**Which value of the biaxial strain in the (010) plane gives Zn2NiCu (Pmmm) the required minimum optical phonon frequency**

In this exercise we ask at which biaxial strain in the (010) plane the minimum optical phonon frequency of Zn2NiCu (Pmmm) reaches 132.8 cm⁻¹, within 0.9 cm⁻¹. We answer it with PET-OMat-S calculations in UPET. The available settings are limited to -2.4, -1.2, 0, +1.2 and +2.4 %.

Run one is at +2.4 % and yields 137.2 cm⁻¹. We began at one end of the range and got a value above the target. The search can only continue in one direction now. Trying +1.2 % gives 132.9 cm⁻¹. This meets the target of 132.8 cm⁻¹ within the tolerance, which took two runs in all.